For CdO (wurtzite), which biaxial strain in the (11-20) plane brings the density to 6.47 g/cm³, within 0.01 g/cm³? We calculate it with PBEsol, using VASP. Only 0, +1, +2 and +3 % are possible settings for a run here.

The first calculation is at 0 %, and it gives 6.54 g/cm³.

We are too high at the moment. We know that stretching a crystal usually lowers its density. That points to +2 %, which gives 6.47 g/cm³.

That lands within the tolerance around the target 6.47 g/cm³, and we stop.